The task is to find the pressure giving Mg3Zn2CdO6 (P3m1) a minimum direct gap of 3.26 eV, to within 0.01 eV. Runs are done with HSE06@PBE in GPAW. Relaxation of the structures was done earlier, with PBEsol. Runs are possible only at 0, 2.5, 5 and 7.5 GPa.

The first run, at 7.5 GPa, gives 3.47 eV. Since the first run, at an extreme setting, came out too high, settings on only one side are left. Next: 2.5 GPa, giving 3.33 eV. The last two runs, joined by a straight line, point to about 0.0 GPa. The nearest setting available is 0 GPa, which gives 3.26 eV. The result meets the target of 3.26 eV within tolerance, and the search is complete.